For Ga4AsP3 (P-4m2), the biaxial strain in the (001) plane is varied until the maximum zone-centre phonon frequency without LO shift is within 0.80 cm⁻¹ of 389.36 cm⁻¹. The runs use LDA in VASP 6.6.1. The available settings are limited to -2.4, -1.6, -0.8 and 0 %.

The search begins at 0 %, which gives 379.16 cm⁻¹. Starting from an extreme setting gave a value that is too low. That leaves settings on one side only, and the next run, with -0.8 %, gives 384.12 cm⁻¹. From a straight line through the two latest points, the target lies at about -1.65 %. At -1.6 %, the nearest setting, the result is 389.17 cm⁻¹. With this result the target of 389.36 cm⁻¹ is met within the tolerance, after three runs in total.

The following table gives every run described above, in chronological order.

| strain (%) | max. phonon at Γ, no LO shift (cm⁻¹) |
|---|---|
| 0 | 379.16 |
| -0.8 | 384.12 |
| -1.6 | 389.17 |